Task: search 11 crystals of space group P4/mmm for a longitudinal speed of sound of 6.99 km/s within 0.07 km/s, running MACE-MPA-0 in MACE 0.3.16 for one candidate at a time. Below, mean nearest-neighbour distance for each candidate, taken from earlier calculations.

| candidate | mean nearest-neighbour distance (Å) |
|---|---|
| Sc2PtIr | 2.81 |
| Mn2Ni9Pt | 2.53 |
| Sc2AlCo | 2.77 |
| TiTaAl2 | 2.81 |
| Ba2TiTaO6 | 2.19 |
| MnGe3TeSe3 | 2.84 |
| CoRuMo2 | 2.66 |
| FeCo6Pt7 | 2.67 |
| Al2CoRh | 2.52 |
| FePdPt2 | 2.76 |
| SrCa2BiP | 2.93 |

Guide: in earlier results for crystals of space group P4/mmm, the longitudinal speed of sound is mostly lower where the mean nearest-neighbour distance is larger. The search begins with CoRuMo2, giving 6.06 km/s. Since the value is too low, Al2CoRh follows, its mean nearest-neighbour distance being smaller at 2.52 Å. It yields 6.94 km/s. The search ends here: this crystal is the one sought, after two runs.